Which of 17 crystals of space group Pm has a formation energy of -3.432 eV/atom, within 0.060 eV/atom? The formation energy is calculated with PBEsol in the unnamed plane-wave code, one candidate at a time. For each candidate, the volume per atom from earlier calculations is given in the table.

```
candidate      volume per atom (Å³)
Si2Ge3SnPbC                  22.026
TaW5Mo2                      15.798
Zn3CoO4                      11.675
Pt8Si3Ge                     14.694
Ni4SiGe3                     12.785
ZrHf2TiO8                    11.093
HfSi2Ge3N8                   12.388
Si7Pb                        21.913
MgMnCu4Si2S8                 18.032
V3Ni4Si                      11.423
Ta4Nb3MoC6                   11.992
AlGa2InBi2As2                28.395
Zr2TiNiSi4                   15.153
Ni2Pd2Si3Ge                  13.570
Sc3B5As7P                    16.284
Ge5SnSe6                     22.831
NiPd3Si3Ge                   14.208
```

Among crystals of space group Pm, a larger volume per atom has mostly gone with a higher formation energy in earlier results, and the search uses this as a guide.

For the first candidate, Si2Ge3SnPbC, the formation energy comes out as 0.382 eV/atom. Above the target, the search moves to a smaller volume per atom and takes V3Ni4Si (11.423 Å³). This gives -0.260 eV/atom. The value is too high, so we turn to ZrHf2TiO8, whose volume per atom is smaller at 11.093 Å³. Its result is -3.394 eV/atom. This crystal satisfies the tolerance and is the one looked for, and the search concludes after three runs.